**Finding the strain along [100] under uniaxial stress at which Ni2SiGe (Pmn2_1) reaches a target transverse strain**

We want to know at which strain along [100] under uniaxial stress the transverse strain of Ni2SiGe (Pmn2_1) comes to −0.4 %, allowing 0.1 % either way. PBE calculations in VASP will tell us. You can only run the calculation at the following settings: -2, -1, +1 and +2 %.

Our first run is at −1 %. The result is 0.4 %. We move to +2 %, since the value so far is too high and a crystal that is stretched in one direction usually shrinks across it. This run gives −0.8 %. Fitting a straight line through the last two runs gives about +1.0 % for the target. The next run is therefore at +1 %, the nearest available setting, and gives −0.4 %. The run at +1 % gives −0.4 % and so meets the target. We needed three runs to get here.